Which of 10 crystals that contain molybdenum has a c-axis product of resistivity and mean free path of 12.3 ×10⁻¹⁶ Ω m², within 0.3 ×10⁻¹⁶ Ω m²? The c-axis product of resistivity and mean free path is calculated for one candidate at a time, with PBEsol in Quantum ESPRESSO 7.5. Earlier calculations give the Fermi velocity for every candidate. These values are listed here.

\begin{tabular}{lrr}
\hline
candidate & structure & mean Fermi velocity (×10⁵ m/s) \\
\hline
RuMo & R-3m & 5.750 \\
TaNbMo & I4mm & 5.291 \\
TaMo3 & P4/mmm & 6.821 \\
NiMo2 & P-3m1 & 3.832 \\
VWMoC & P3m1 & 2.687 \\
TaMoN2 & P-6m2 & 4.911 \\
NbAlMo2 & P4/mmm & 3.600 \\
NbMoN & P3m1 & 5.498 \\
Ti2NiMo & P4/mmm & 2.947 \\
HfMoC & R3m & 3.326 \\
\hline
\end{tabular}

For crystals that contain molybdenum, earlier results link Fermi velocity and c-axis product of resistivity and mean free path. A higher Fermi velocity mostly means a smaller c-axis product of resistivity and mean free path. The next candidate is chosen on that basis. The search starts with RuMo, which gives 6.1 ×10⁻¹⁶ Ω m². That is too low. Next comes a crystal with a lower Fermi velocity: TaNbMo, at 5.291 ×10⁵ m/s. It gives 9.2 ×10⁻¹⁶ Ω m². Linear estimate: Fermi velocity about 4.832 ×10⁵ m/s. Closest left: TaMoN2, at 4.911 ×10⁵ m/s. Value: 8.1 ×10⁻¹⁶ Ω m². The rule of thumb fails for TaMoN2. Other factors besides the Fermi velocity matter. The search continues. Since the value is too low, a candidate with a lower Fermi velocity follows, namely NiMo2 with 3.832 ×10⁵ m/s. The calculation gives 12.3 ×10⁻¹⁶ Ω m². The target was 12.3 ×10⁻¹⁶ Ω m². This crystal meets it. No further candidates are needed.